## Screening films that contain vanadium for a chosen ionisation energy

One at a time, 10 films that contain vanadium are calculated with r2SCAN in VASP until one has an ionisation energy of 7.4 eV, within 0.1 eV. All structures had first been relaxed, using PBE.

The table lists the band gap of each candidate from earlier calculations.

```
candidate     crystal structure    film  band gap (eV)
TiVO4(010)                 Cmmm   6.6 Å          0.385
VAlO4(100)                I-4m2   7.4 Å          1.572
CaV2O6(110)                C2/m   6.9 Å          3.118
V2Mn2O7(110)               C2/m   5.1 Å          1.580
BiVO4(110)             I4_1/amd  10.5 Å          2.823
HfVO4(110)               I4_1md   4.7 Å          0.301
NbVO4(100)                I-4m2   3.9 Å          0.527
LaVO4(100)             I4_1/amd   7.5 Å          3.484
NbVO5(100)               Pmn2_1   3.7 Å          2.667
VO2(001)                 rutile   4.3 Å          0.218
```

The choice is guided by earlier results for films that contain vanadium: where the band gap is larger, the ionisation energy is mostly higher as well. Calculated first, HfVO4(110) gives 5.2 eV. The value is too low, so NbVO5(100) is tried next for its larger band gap of 2.667 eV. It gives 7.4 eV. That meets the target of 7.4 eV, and the search stops after two runs.